Searching crystals that contain iron for a target longitudinal speed of sound

The aim is to find, among 14 crystals that contain iron, one with a longitudinal speed of sound of 5.2 km/s, within a tolerance of 0.1 km/s. The calculations use PBEsol in VASP 6.6.1 and are done one candidate at a time. For all candidates the mean atomic mass is already known. It is listed here.

| candidate | mean atomic mass (u) |
|---|---|
| FeCo (CsCl type) | 57 |
| FeO (I4/mmm) | 36 |
| Ba2FeTeO6 (Fm-3m) | 55 |
| FeAuPt2 (P4/mmm) | 161 |
| Sr2HfFeO6 (Fm-3m) | 51 |
| Fe4N (Pm-3m) | 47 |
| SrMgFeH6 (F-43m) | 19 |
| Zr2Fe (I4/mcm) | 79 |
| FePI (Pmn2_1) | 71 |
| LiFePt2 (P4/mmm) | 113 |
| AlFe (CsCl type) | 41 |
| FePd3 (Cu3Au type) | 94 |
| MnAlFe2 (Heusler) | 48 |
| FePt (P4/mmm) | 125 |

For crystals that contain iron, earlier results suggest that a higher mean atomic mass usually comes with a lower longitudinal speed of sound, and the search follows this.

For the first candidate, Sr2HfFeO6, the longitudinal speed of sound comes out as 6.9 km/s. Since the result exceeds the target, the next choice is LiFePt2, whose mean atomic mass of 113 u is higher. It yields 4.3 km/s. A straight line through the two latest results meets the target at a mean atomic mass of about 92 u, so the next candidate is FePd3, at 94 u. It yields 5.2 km/s. That matches the target of 5.2 km/s, so this crystal is the one sought.